The target is a density of 5.077 g/cm³ for Co2Ni3Si10 (I4/mmm), within 0.009 g/cm³, and the variable to adjust is the biaxial strain in the (001) plane. Each run was a calculation with r2SCAN in the unnamed plane-wave code. Because the available runs cover just -4.5, -3, -1.5 and 0 %, the question can only be answered to the resolution of these settings.

A first run was made at 0 %, and the result is 5.009 g/cm³. It is known that stretching a crystal usually lowers its density. As the result up to this point was too low, this pointed towards −3 %, which gave 5.139 g/cm³.

A linear estimate based on the last two runs gives about −1.6 %. The nearest available setting is −1.5 %, and there the result is 5.075 g/cm³. This is within the tolerance, so the search ended here.